In this exercise we ask at which biaxial strain in its plane the band gap of In4TeS3 (single layer) reaches 1.68 eV, within 0.01 eV. We answer it with PBE calculations in Quantum ESPRESSO. Only the settings 0, +1, +2 and +3 % are open to us, so we work with these.

As a starting point we take 0 %, which gives 1.77 eV. We began at one end of the range and got a value above the target. The search can only continue in one direction now. Trying +1 % gives 1.72 eV. Using a linear estimate through the last two points gives about +1.8 %. The nearest setting is +2 %, and there the value is 1.68 eV. We are within the tolerance now, and the search stops.